# Looking for a target band gap among crystals of three elements

Which of these 15 crystals of three elements reaches a band gap of 3.4 eV (within 0.1 eV)? We check one candidate after another with PBE+D3 calculations in VASP. The structures used here come from an earlier relaxation with PBE. We already have the mean atomic mass for each candidate, so we list it here:

```
candidate  structure  mean atomic mass (u)
Na3Li5Se4      P-43m                    35
Zn2SeS           R3m                    60
Al5AsP4        I-4m2                    33
SiGeSn2         C2/m                    85
In2Ge2O7        C2/m                    44
CdSeO4          Cmcm                    43
SiCO4         C222_1                    17
Ga2SbAs          R3m                    84
BiSbO4         P-4m2                    66
Zn2Ga2Au        Ccc2                    93
Si2GeN4       P2_1/m                    26
Al2BiAs         P3m1                    84
Cd3HgTe4          Pm                   131
GeSnO3           R32                    48
Cs2SnI6        Fm-3m                   127
```

Earlier results for crystals of three elements show that those with a higher mean atomic mass mostly have a smaller band gap. We use that to pick the next candidate.

1. First up is Cd3HgTe4, with a band gap of 0.2 eV.
2. That is too low, so we pick a crystal with a lower mean atomic mass next: BiSbO4, whose mean atomic mass is 66 u. It gives 0.0 eV.
3. The result for BiSbO4 moved away from the target, against the rule of thumb, so the mean atomic mass is not all that counts here. We carry on with the search. Since that falls short, we go for a lower mean atomic mass. SiCO4, with a mean atomic mass of 17 u, gives 6.4 eV.
4. A straight line through the last two results puts the target at a mean atomic mass of about 40 u. Of the candidates left, CdSeO4 comes nearest (43 u), and it gives 1.8 eV.
5. Since that falls short, we go for a lower mean atomic mass. Al5AsP4, with a mean atomic mass of 33 u, gives 1.5 eV.
6. For Al5AsP4, the value went the wrong way despite the rule of thumb. Clearly the mean atomic mass does not tell the whole story, but we keep going. Since that falls short, we go for a lower mean atomic mass. Si2GeN4, with a mean atomic mass of 26 u, gives 3.4 eV.

So this crystal matches within the tolerance, and the search stops here.